### Transverse strain of BaSrTi2O6 (P4/mmm) as a function of strain along [001] under uniaxial stress: locating a target value

For BaSrTi2O6 (P4/mmm), the strain along [001] under uniaxial stress is sought at which the transverse strain equals 0.804 % within 0.080 %. The search uses PET-OMat-S as implemented in UPET. The set of permitted settings is limited to -3, -1.5, +1.5 and +3 %, and any run must use one of these.

The search begins at +3 %, where the value is −0.709 %. The value so far is too low. Since a crystal that is stretched in one direction usually shrinks across it, the next setting lies on the side this indicates, and +1.5 % gives −0.366 %. A straight line through the last two runs reaches the target at about −3.6 %. The nearest available setting is −3 %, which gives 0.811 %. This is within tolerance of the target, so the search ends here.